Calculations with SevenNet-l3i5 in SevenNet are run on 12 crystals that contain phosphorus, one after the other, until one has a maximum zone-centre phonon frequency without LO shift of 907.1 cm⁻¹ within 30.0 cm⁻¹.

The candidates and their known mean atomic mass are listed here.

| candidate | structure | mean atomic mass (u) |
|---|---|---|
| Ba3CdP2O | P4/mmm | 86.0 |
| Al3AsP2 | P3m1 | 36.3 |
| Zn2PCl | P-6m2 | 49.3 |
| Al3BAs2P2 | Pmm2 | 37.9 |
| MgSnP2 | P3m1 | 51.2 |
| TaNb2P2C | Cm | 73.5 |
| TaNbAsP | Imm2 | 94.9 |
| In3SbAsP | P3m1 | 95.4 |
| In4AsP3 | Amm2 | 78.4 |
| In2SbP | P3m1 | 95.6 |
| B4P3N | P-43m | 18.8 |
| NbP2O6 | Pbca | 27.9 |

Among crystals that contain phosphorus, earlier results link a higher mean atomic mass to a lower maximum zone-centre phonon frequency without LO shift in most cases. We use this to choose. The first candidate is Ba3CdP2O. Its maximum zone-centre phonon frequency without LO shift comes out at 288.9 cm⁻¹. Too low. Next is B4P3N, whose mean atomic mass is lower at 18.8 u. The result is 917.1 cm⁻¹. This meets the target of 907.1 cm⁻¹. The search ends here.